Which of these 14 films with (11-20) faces has an electron affinity of 2.74 eV, to within 0.05 eV? To find out, we calculate the electron affinity for one candidate at a time, using PBE in GPAW with local orbitals.

The table below lists the band gap of each candidate, known from earlier calculations.

```
candidate          crystal structure                   film  band gap (eV)
SrPbCl4(11-20)                  R-3m                 10.0 Å            4.1
TaSiC2(11-20)                    R3m                  6.4 Å            0.2
Ga2BiSb(11-20)                   R3m                  4.5 Å            0.9
GeSnTeS(11-20)                   R3m                  4.2 Å            1.1
CdSnBiP(11-20)                   R3m                  4.5 Å            0.8
In2AsN(11-20)                   P3m1                  5.9 Å            0.4
SiGe2Sn(11-20)                   R3m        6.3 Å, H-capped            1.3
Mg2SeS(11-20)                   P3m1                  8.3 Å            3.0
Si3GeSn2(11-20)                 P3m1        8.4 Å, H-capped            1.3
In6BiSb3P2(11-20)                  –  7 Å, P at the surface            0.4
GaCuSeS(11-20)                  P3m1                  7.9 Å            0.4
BeGeAsP(11-20)                   R3m                  3.8 Å            1.2
Pb2SeS(11-20)                   R-3m                  8.6 Å            1.3
SnPb2SeS2(11-20)                P3m1                  4.3 Å            1.4
```

When we choose among the candidates, a pattern from earlier results helps. In films with (11-20) faces, those with a larger band gap mostly have a smaller electron affinity. We begin the search with Pb2SeS(11-20). The result is 3.25 eV. To bring the value down, a crystal with a larger band gap is needed. Mg2SeS(11-20), with a band gap of 3.0 eV, gives 3.44 eV. The result for Mg2SeS(11-20) does not follow the rule of thumb and moves away from the target. So we should not rely on the band gap alone. The search continues. Since the value exceeds the target, the next candidate should have a larger band gap. The calculation for SrPbCl4(11-20), whose band gap is 4.1 eV, gives 2.72 eV. Because this result is within the tolerance, this crystal is the one we were looking for.